### Locating a prescribed Young's modulus within crystals that contain arsenic

Among 9 crystals that contain arsenic, one with a Young's modulus of 297 GPa, within 9 GPa, is wanted. Calculations with LDA in GPAW treat one candidate at a time. The following table gives the volume per atom of the candidates. The values come from earlier calculations.

| candidate | structure | volume per atom (Å³) |
|---|---|---|
| Al3SbAs2 | P3m1 | 24.3 |
| RuAs2 | Pnnm | 16.2 |
| BaLiAs | P-6m2 | 25.5 |
| Al2InAs2P | I-4m2 | 23.0 |
| In4AsP3 | I-42m | 25.3 |
| CsMg4As2P | P4/mmm | 24.6 |
| BAs | wurtzite | 13.3 |
| ZrRhAs | half-Heusler | 18.0 |
| Y4As2S3 | P-6m2 | 23.9 |

Among crystals that contain arsenic, a larger volume per atom has in earlier results mostly gone together with a lower Young's modulus. The search draws on this tendency. A first calculation for CsMg4As2P gives a Young's modulus of 57 GPa. The result falls short of the target. We therefore turn to BAs, whose volume per atom of 13.3 Å³ is smaller. Its value is 312 GPa. Too high a result points to a crystal with a larger volume per atom. The choice is RuAs2, with 16.2 Å³. It yields 294 GPa. This value is close enough to the target of 297 GPa. The search among the crystals ends here.